The search concerns 12 crystals of three elements, and the goal is a Young's modulus of 85.1 GPa, within 10.0 GPa. With PET-OMat-S+D3(BJ) in UPET, the candidates are calculated one at a time. The table that follows lists the volume per atom of each candidate, taken from earlier calculations.

| candidate | structure | volume per atom (Å³) |
|---|---|---|
| HfSeS | P3m1 | 23.0 |
| ZnHg2Te3 | I-4m2 | 32.7 |
| MoTeSe | Pnma | 22.3 |
| Zn3HgTe4 | P3m1 | 29.9 |
| Si3C3N8 | R3 | 8.9 |
| YInN2 | I4_1/amd | 13.6 |
| InBN2 | P-4m2 | 10.0 |
| In2TeSe | P3m1 | 32.2 |
| WMo3S8 | Pmm2 | 17.5 |
| Ge3SnS8 | I-42m | 22.6 |
| SbAs3Se6 | Pmc2_1 | 24.5 |
| Ga5InP6 | P3m1 | 21.1 |

Among crystals of three elements, a larger volume per atom has mostly gone together with a lower Young's modulus in earlier results, and the search makes use of this.

A first calculation, for Zn3HgTe4, yields a Young's modulus of 47.5 GPa. With the last value too low, SbAs3Se6 is taken next, as its volume per atom (24.5 Å³) is smaller. The calculation yields 26.7 GPa. Contrary to the rule of thumb, SbAs3Se6 lies further from the target than the previous candidate. The volume per atom alone does not decide the outcome, and the search goes on. Since the value falls short of the target, the search moves to MoTeSe, whose volume per atom of 22.3 Å³ is smaller. Its result is 79.7 GPa. With this result inside the tolerance, the search among the crystals stops here.